The minimum direct gap of TaAlO4 (Cmmm) was calculated with SIESTA at the PBEsol level for several values of the biaxial strain in the (100) plane, until a value of 1.83 eV was reached within 0.01 eV. The search is limited to the values -1, 0, +1 and +2 %, at which calculations can be performed.

The first calculation, performed at 0 %, yielded 1.77 eV. The value was too low. To establish the direction of the change, a further run was carried out at +1 %, which gave 1.83 eV. This is within the tolerance, and the search was therefore ended.